This search aimed to find, among 14 crystals of space group R3, one whose transverse speed of sound came within 0.07 km/s of 2.16 km/s. Each candidate was calculated in turn with SevenNet-0 using SevenNet 0.13.0. For all candidates, the mean atomic mass had already been established. It is listed below.

| candidate | mean atomic mass (u) |
|---|---|
| Cd2GeSnO6 | 51.2 |
| Li2Ta3NbAg2O12 | 52.9 |
| YGa3O6 | 39.4 |
| Mg2GeSnO6 | 33.6 |
| FeRuBi2O6 | 67.1 |
| V2AlGaO6 | 29.5 |
| LaLuYAlO6 | 52.6 |
| Li2TaSbO6 | 41.3 |
| TaMnMoP3 | 70.8 |
| Mg2ZrGeO6 | 30.8 |
| TaWMoP3 | 92.3 |
| Sc2AlInO6 | 32.8 |
| CaZn5O6 | 38.6 |
| ScTiBi2O6 | 60.7 |

For crystals of space group R3, a higher mean atomic mass had mostly coincided with a lower transverse speed of sound in earlier results, so candidates were selected with this in mind.

The calculation for Li2Ta3NbAg2O12, the first candidate, gave 2.47 km/s. As the result lay above the target, ScTiBi2O6 was taken next for its higher mean atomic mass of 60.7 u, and it gave 2.20 km/s. This crystal met the target within the tolerance, which concluded the search after two runs.